A wanted band gap for GeSn3O8 (Cmmm) by adjusting the strain along [001] under uniaxial stress

The aim is the strain along [001] under uniaxial stress at which GeSn3O8 (Cmmm) has a band gap of 0.72 eV, to within 0.01 eV. Calculations use PBE in Quantum ESPRESSO 7.5. Runs are restricted to -3, -2, -1 and 0 %, and the search is confined to these settings.

The first run, at 0 %, gives 0.64 eV. Since the first run already used an end setting and fell short, the remaining candidates all lie on one side of it. Of these, -2 % was tried next and gave 0.80 eV.

A linear estimate puts the target at roughly -1.0 %, so the next run is at -1 %, the closest setting. It gives 0.72 eV. This is within the tolerance. The search is complete after three runs.

All runs are collected in the following table in the order they were carried out.

```
strain (%)  band gap (eV)
0                    0.64
-2                   0.80
-1                   0.72
```